The task is to find the share of Cl replaced by F at which SbI3Cl8 (P-1) has a formation energy of −0.600 eV/atom. A deviation of 0.050 eV/atom is allowed. Each run uses PBE+D3(BJ) in VASP 6.6.1. Settings in between cannot be run. The allowed settings are 0, 37.5, 62.5, 87.5 and 100 %.

At 37.5 %, the first run gives −1.006 eV/atom. The value falls short of the target. A second run is needed to see the trend. At 62.5 % we get −1.260 eV/atom. The last change made things worse. The next setting is 0 %, on the opposite side. It yields −0.631 eV/atom. The value lies within the tolerance. We stop after three runs.